Take 11 crystals of three elements. We look for a density of 4.40 g/cm³, with a tolerance of 0.20 g/cm³. We calculate one crystal after another with PBE+D3 in CP2K.

One thing is known in advance: the mean atomic mass. This table gives it for each candidate.

```
candidate          mean atomic mass (u)
CuSnO2 (P4/nmm)                   53.56
Ag2TeSe (R-3m)                   105.58
AgBiO2 (P6_3/mmc)                 87.21
Zn4Se3S (Cm)                      66.31
ZnCdTe2 (P3m1)                   108.25
MgZn5S6 (P3m1)                    45.30
GaAlP2 (P-4m2)                    39.66
Cs2SnI6 (Fm-3m)                  127.33
Mg3Zn4O7 (R3m)                    31.89
ZnSnO2 (P4mm)                     54.02
Ca2HN (P-3m1)                     23.79
```

Earlier results for crystals of three elements show a trend. Those with a higher mean atomic mass mostly have a higher density. We use this to guide the choice.

The first candidate is Ca2HN. Its density comes out at 2.44 g/cm³. The result is too low, so the next mean atomic mass should be higher. Zn4Se3S has 66.31 u. It gives 5.00 g/cm³. Fit a line through the two latest results. It suggests a mean atomic mass of roughly 56.34 u. Among the rest, ZnSnO2 is closest with 54.02 u. That gives 5.26 g/cm³. With ZnSnO2, we got further from the target. The rule of thumb did not hold here. The mean atomic mass clearly is not the whole story. To bring the value down, the next choice has a lower mean atomic mass: Mg3Zn4O7, with 31.89 u, giving 4.29 g/cm³. That result falls inside the tolerance. The search ends here with this crystal, after four runs.